To find the pressure at which the minimum direct gap of Tl3PBr6 (Fm-3m) comes to 1.448 eV (within 0.020 eV), I ran PBE0@PBE calculations in GPAW 26.7.0. Structures came from an earlier relaxation with PBE. The available runs are at 0, 0.5, 1 and 1.5 GPa, and computing at any other setting was not possible.

A first run at 0 GPa yields 1.766 eV. With the first run at the end of the range already too high, the search could only move one way. Running 0.5 GPa gave 1.597 eV. Based on a straight line through the previous two runs, about 0.94 GPa should do it. Running at 1 GPa, the nearest option, gives 1.444 eV. That matches 1.448 eV within tolerance, so the search is done.